Calculations with HSE06 in VASP are used to identify which of 12 crystals of three elements has a band gap of 1.52 eV, within 0.20 eV. The candidates are treated one at a time. All values refer to crystal structures that had been relaxed with r2SCAN in an earlier step. For all candidates, the mean atomic mass is available beforehand. The values are as follows.

```
candidate  structure  mean atomic mass (u)
Hf3SnO8         Immm                  65.2
NaMnBi        P4/nmm                  95.6
Ca2Cr2O5        Pbam                  29.3
MgSnAs2         P3m1                  73.2
MgCd3O4         Pmmm                  53.2
Zn3PbS4        Pm-3m                  66.4
TaFeO4          Cmmm                  50.1
SrMg2N2        P-3m1                  32.8
ZnCd4Se5       I-4m2                  91.0
K2PtC2         P-3m1                  59.5
Ba2SiO4       I4/mmm                  52.4
BaSr2O3         Cmcm                  60.1
```

The choice is guided by earlier results for crystals of three elements, in which those with a higher mean atomic mass mostly have a smaller band gap.

The first crystal calculated is NaMnBi, with the result 1.11 eV. Since the value is too low, a candidate with a lower mean atomic mass follows, namely ZnCd4Se5 with 91.0 u. The calculation gives 1.62 eV. This crystal is therefore the one sought, and the search ends.